## Finding the pressure that gives SrCeCuO4 (I4mm) a wanted lattice parameter a

Question: what pressure gives SrCeCuO4 (I4mm) a lattice parameter a of 3.731 Å, within 0.006 Å? Runs at several settings with PBE in VASP answer it. The calculations are limited to 0, 5, 10 and 15 GPa, and no other settings are possible.

We start at 0 GPa and obtain 3.777 Å. The value so far is too high. Since pressure usually shortens the lattice parameters, the next setting should lie on the side that corrects this, so the next run uses 5 GPa. It gives 3.729 Å. With this, the target 3.731 Å is met within the tolerance. The search is complete.